Finding the strain along [001] under uniaxial stress that gives AlGa5As6 (Cm) a chosen mean nearest-neighbour distance

The aim here is a mean nearest-neighbour distance of 2.4617 Å for AlGa5As6 (Cm), to within 0.0004 Å, by adjusting the strain along [001] under uniaxial stress. Each trial is a calculation with PBEsol in GPAW. It helps to keep in mind that the calculations cover just -0.8, 0, +0.8 and +1.6 %, and nothing beyond these settings.

The search opens at +0.8 %, with a result of 2.4633 Å. With the current result too high, physics offers a clear hint: stretching a crystal usually moves its atoms apart. Following that hint, the search moves to 0 %, which gives 2.4616 Å. That result lies within the tolerance, and the search ends here, after two runs.